Screening crystals of space group Pmm2 that contain selenium for a chosen minimum direct gap

The question is which of 9 crystals of space group Pmm2 that contain selenium has a minimum direct gap of 0.87 eV, within 0.04 eV. The minimum direct gap is calculated for one candidate at a time with PBEsol in GPAW. These calculations start from structures that had already been relaxed with PBE.

The table below gives the mean atomic mass of each candidate, which is already available.

| candidate | mean atomic mass (u) |
|---|---|
| Zn2Cd2TeSe3 | 90.0 |
| MgPbSeS | 85.6 |
| Pb8Te3Se3S2 | 146.3 |
| MgCd2SnSe4 | 85.5 |
| MgZnSeS | 50.2 |
| MgCdSeS | 61.9 |
| MgZn2Se3 | 65.3 |
| Mg2Cd2TeSe3 | 79.7 |
| Zr2SeO3 | 51.6 |

For crystals of space group Pmm2 that contain selenium, earlier results show that the minimum direct gap is mostly smaller where the mean atomic mass is higher, so the search follows that trend.

MgCdSeS was calculated first and gives a minimum direct gap of 1.44 eV. As the result lies above the target, the search continues with Zn2Cd2TeSe3, where the mean atomic mass is higher at 90.0 u, and obtains 0.31 eV. The last two results, joined by a straight line, suggest a mean atomic mass of about 76.1 u. That makes Mg2Cd2TeSe3 the next choice, with 79.7 u, and it returns 0.89 eV. Since this meets the target value 0.87 eV, the search is finished.